We used the unnamed code with PBEsol to work out which biaxial strain in the (100) plane gave NiB (Cmcm) a density of 7.403 g/cm³, allowing 0.008 g/cm³ either way. Only the settings -2.4, -1.6, -0.8 and 0 % are admissible for the calculations.

Our first try was at 0 %, which came out at 7.360 g/cm³. Since stretching a crystal usually lowers its density, and our value was too low, we went to -0.8 % next. It came out at 7.407 g/cm³. That was within the tolerance, so we stopped there.